**Tuning the density of GaInCdO4 (Imma) by biaxial strain in the (100) plane**

Using SevenNet with SevenNet-0, runs at several values of the biaxial strain in the (100) plane are made until the density of GaInCdO4 (Imma) is within 0.007 g/cm³ of 6.579 g/cm³. Runs are available only at the following settings: -2.25, -1.5, -0.75 and 0 %.

At 0 %, the starting point, the result is 6.486 g/cm³. Going to -0.75 % is the natural next step, because the value is too low and stretching a crystal usually lowers its density. The run at -0.75 % gives 6.530 g/cm³. A straight line through the last two runs reaches the target at about -1.59 %. The nearest available setting is -1.5 %, which gives 6.574 g/cm³. That is within the tolerance of the target, so the search ends after three runs in total.

Here is the full list of runs, kept in the order in which they were made.

```json
[
  {"strain (%)": 0, "density (g/cm³)": 6.486},
  {"strain (%)": -0.75, "density (g/cm³)": 6.530},
  {"strain (%)": -1.5, "density (g/cm³)": 6.574}
]
```